Sought: a crystal among 14 single layers whose electron affinity is 2.40 eV, within 0.10 eV. The electron affinity is obtained with PBE+D3 in Quantum ESPRESSO, for one candidate at a time. Listed below, for each candidate, is the band gap as obtained in earlier calculations.

| candidate | band gap (eV) |
|---|---|
| CdGeCl6 | 2.5 |
| SnS2 | 1.6 |
| BN | 4.6 |
| HgGeCl6 | 2.4 |
| Al3BN4 | 3.0 |
| GeS2 | 1.4 |
| CdBr2 | 3.2 |
| MgCl2 | 6.0 |
| In2S3 | 1.1 |
| CdCl2 | 3.9 |
| AlB3N4 | 4.1 |
| InTe | 1.5 |
| AlBN2 | 3.3 |
| AlN | 2.9 |

The choice was guided by earlier results for single layers, in which the electron affinity is mostly smaller where the band gap is larger.

1. First, GeS2 is calculated, giving an electron affinity of 4.25 eV.
2. A crystal with a larger band gap is required, as the last value is too high. Al3BN4, whose band gap is 3.0 eV, yields 2.40 eV.

The target 2.40 eV is thereby met, so this crystal was taken as the one looked for.